Tuning the electron affinity of GeSe (single layer) by biaxial strain in its plane

At which biaxial strain in its plane does the electron affinity of GeSe (single layer) reach 3.61 eV, within 0.02 eV? Calculations with PBEsol in Quantum ESPRESSO answer the question. Before these calculations, the structures were relaxed with a different method, PBE. Calculations are available only at 0, +1.5, +3 and +6 %.

At 0 %, the first calculation gives 3.51 eV.

The search began at the end of the range of settings, where the result came out too low. This leaves settings on one side only. With +1.5 % the calculation gives 3.62 eV.

This meets the target of 3.61 eV within the tolerance, which ends the search.

By interpolation between the runs, the setting for exactly 3.61 eV is about +1.36 %.